### Finding a crystal with a chosen longitudinal speed of sound among crystals of space group Fdd2

Among 10 crystals of space group Fdd2, we search for one with a longitudinal speed of sound of 6.544 km/s within 0.200 km/s, calculating each candidate separately with PET-OMat-S in UPET. Earlier calculations provide the volume per atom of each candidate, as listed below.

| candidate | volume per atom (Å³) |
|---|---|
| Eu2AlPd2 | 23.296 |
| Ca2AlPd2 | 22.370 |
| Sr3As2 | 37.536 |
| In2O3 | 12.793 |
| MoSiGe | 14.526 |
| Au2O3 | 13.843 |
| WSiGe | 14.539 |
| NbVN2 | 9.936 |
| Al2O3 | 8.605 |
| TaNbN2 | 11.035 |

Among crystals of space group Fdd2, a larger volume per atom has mostly come with a lower longitudinal speed of sound in earlier results. The search used this to decide which candidate to try.

1. The first calculation, for Al2O3, gives 9.340 km/s.
2. Too high, so a crystal with a larger volume per atom is tried: Ca2AlPd2, at 22.370 Å³, which gives 4.287 km/s.
3. A linear estimate from the last two results points to a volume per atom of about 16.222 Å³. The closest remaining candidate is WSiGe, with 14.539 Å³, which gives 5.153 km/s.
4. The result is below the target, so we choose a crystal with a smaller volume per atom, namely TaNbN2 (11.035 Å³). It gives 7.423 km/s.
5. A straight line through the last two results suggests a volume per atom near 12.392 Å³. Of those remaining, In2O3 (12.793 Å³) is closest, and it gives 5.170 km/s.

From the results so far and the rule that guided the search, the wanted crystal should have a volume per atom between 11.035 Å³ and 12.793 Å³. None of the untried candidates lies in this range. The closest result was that of TaNbN2, with 7.423 km/s.